Which of 12 point defects in crystals that contain indium has a defect formation energy of 1.88 eV, within 0.30 eV? Defect formation energy is calculated one candidate at a time with PBEsol in Quantum ESPRESSO 7.5.

Each candidate already has a calculated outward shift of the neighbours, listed below.

| candidate | crystal structure | defect | mean outward shift of neighbours (Å) |
|---|---|---|---|
| AlGaInN3 | P3m1 | Ga vacancy (site 2 of 2), cell of 35 atoms | 0.24 |
| InP | wurtzite | P-on-In antisite, cell of 36 atoms | -0.16 |
| YScAl2In2N6 | P3m1 | N vacancy (site 2 of 6), cell of 35 atoms | 0.08 |
| Al2In2PN3 | Pm | Al-on-In antisite (next to 2 N and 2 P), −2.4% biaxial strain in the (001) plane, cell of 32 atoms | -0.21 |
| ScIn3N4 | Pm-3m | N vacancy (next to 6 In), cell of 31 atoms | 0.01 |
| Al3InN4 | P3m1 | Al vacancy (site 1 of 3), cell of 31 atoms | 0.22 |
| AlInAs2 | Cm | In vacancy (site 2 of 3), cell of 23 atoms | -0.38 |
| GaIn3P4 | P-43m | Ga vacancy, cell of 31 atoms | -0.21 |
| InN | zinc blende | In vacancy, cell of 31 atoms | 0.24 |
| Zr2InC | P6_3/mmc | Zr vacancy, cell of 31 atoms | 0.13 |
| RbIn6Au4 | P-6m2 | Au-on-In antisite (11-fold site), cell of 33 atoms | -0.05 |
| Al2InN3 | P3m1 | Al vacancy (site 4 of 4), cell of 35 atoms | 0.33 |

In earlier results for point defects in crystals that contain indium, the defect formation energy is mostly higher when the outward shift of the neighbours is larger. This is used to pick candidates.

First candidate: the Al vacancy in Al2InN3, defect formation energy 8.74 eV. This is too high, so a crystal with a smaller outward shift of the neighbours is taken next: the Au-on-In antisite in RbIn6Au4, whose outward shift of the neighbours is -0.05 Å. It gives 0.34 eV. By a straight line through the last two points, the target lies near 0.02 Å in outward shift of the neighbours. The N vacancy in ScIn3N4 (0.01 Å) is nearest and gives 1.81 eV. This crystal meets the target of 1.88 eV within tolerance. Search ends.